Target effective hole mass for Si2GeSnO8 (Cmmm): search over biaxial strain in the (001) plane

Goal: an effective hole mass of 1.368 mₑ for Si2GeSnO8 (Cmmm), within 0.005 mₑ, by varying the biaxial strain in the (001) plane. All runs use PBE in GPAW 26.7.0. Each run must use one of the following settings: -1.6, -0.8, 0, +0.8 and +1.6 %.

Starting at +0.8 %, the result is 1.415 mₑ. The result lies above the target, and a single run gives no direction. The run at -0.8 % gives 1.365 mₑ. The result lies within the tolerance of the target, and the search stops after two runs.